We require a crystal, from 11 crystals that contain zinc, whose band gap is 2.672 eV (tolerance 0.100 eV). Each candidate is calculated in turn with VASP at the r2SCAN level. The table below lists the mean nearest-neighbour distance of every candidate, as obtained in earlier calculations.

| candidate | mean nearest-neighbour distance (Å) |
|---|---|
| ZnAg2SnS4 (Ama2) | 2.3981 |
| Zn2SnTe2Se (P-3m1) | 2.8537 |
| MgZnO2 (Pna2_1) | 1.9641 |
| ZnS (zinc blende) | 2.3335 |
| Zn3Cd5Te2Se2S4 (Cm) | 2.4677 |
| MgZnS2 (P-4m2) | 2.3724 |
| ZnPt3O6 (Cmmm) | 2.0165 |
| VZn3 (Cu3Au type) | 2.6780 |
| ZnHg2PbTe4 (R3m) | 2.8168 |
| MgZn6CdO8 (Pm) | 1.9835 |
| Zn2GaAgS4 (I-42m) | 2.3274 |

Past results for crystals that contain zinc suggest that a larger mean nearest-neighbour distance mostly means a smaller band gap, and this is used to guide the search.

1. Zn3Cd5Te2Se2S4 was calculated first and gives 0.721 eV.
2. Next comes MgZnO2, chosen for its smaller mean nearest-neighbour distance of 1.9641 Å because the last result was too low, and it yields 2.714 eV.

This is the crystal sought, and the search ends after two runs.